# Mean nearest-neighbour distance of AgBr (rock salt) as a function of pressure

This search finds the pressure that brings the mean nearest-neighbour distance of AgBr (rock salt) to 2.821 Å, with a tolerance of 0.004 Å. All runs were done with PBEsol in SIESTA. Only the settings 0, 1.5, 3 and 6 GPa can be used here, so any value in between has to be judged from these runs.

Starting at 3 GPa, we obtain 2.796 Å.
The current value is too low, and pressure usually brings the atoms closer together. This points to 1.5 GPa as the next setting. The run gives 2.819 Å.
This is acceptably close to the target of 2.821 Å, so the search is complete.